## Hf2Mo3C5 (R-3m): biaxial strain in the (0001) plane required for a given density

Task: find the biaxial strain in the (0001) plane at which Hf2Mo3C5 (R-3m) has a density of 10.650 g/cm³ (tolerance 0.010 g/cm³). Method: PBEsol, in VASP 6.6.1. Runs can be made only at 0, +1, +2 and +3 %.

At +3 %, the first run gives 10.503 g/cm³. The value is too low. Given that stretching a crystal usually lowers its density, the appropriate next setting is +1 %. The run with +1 % gives 10.648 g/cm³. That meets the target of 10.650 g/cm³ within the tolerance, so no further run is needed.